### Which pressure gives HfPbSO2 (P4/mmm) the density we want?

Using rev-vdW-DF2 in CP2K 2026.2, we search for the pressure at which the density of HfPbSO2 (P4/mmm) equals 9.22 g/cm³ within 0.05 g/cm³. Keep in mind that runs exist for 0, 5, 10 and 15 GPa only.

The first run, at 15 GPa, gives 9.51 g/cm³. At this point the result is too high, and pressure raises the density. The search therefore continues with 5 GPa, which yields 8.94 g/cm³. A linear estimate based on the last two runs points to about 9.9 GPa. We take the nearest available setting, 10 GPa, which gives 9.24 g/cm³. We are within the tolerance now, so the search stops here after three runs.

The table below lists all the runs described above, in the order in which they were made.

```
pressure (GPa),density (g/cm³)
15,9.51
5,8.94
10,9.24
```